For W4Se5S3 (P3m1), the biaxial strain in the (0001) plane is changed until the mean nearest-neighbour distance is 2.494 Å, within 0.001 Å. All runs are done with PET-MAD-S 1.6+D3(BJ) in UPET 0.3.1. Only the values -2, -1, 0, +1 and +2 % can be sampled in the calculations.

The starting point is 0 %. It gives 2.479 Å. The last value was too low. It is known that stretching a crystal usually moves its atoms apart. This points to +1 % as the next setting. The run gave 2.486 Å.

A straight line through the last two runs reaches the target at about +2.1 %. The nearest available setting is +2 %, which gives 2.494 Å. This result lies close enough to the target of 2.494 Å. The search stops after three runs.